We want to find the thickness of a film with (11-20) faces at which BeTe (wurtzite) has a band gap of 2.903 eV, within 0.030 eV. The runs are done with HSE06@PBE in GPAW. The crystal structures had been relaxed with PBE before these calculations. Keep in mind that calculations are available only at 4, 8, 12 and 16 Å, so the answer has to be one of these settings.

A first run at 8 Å gives 3.171 eV.

Since the result lies above the target and a single run shows no trend, we add a run at 12 Å. It gives 2.982 eV.

The last step went the right way but not far enough, so we go further, to 16 Å. This gives 2.904 eV.

This meets the target of 2.903 eV within the tolerance, so no further runs are needed.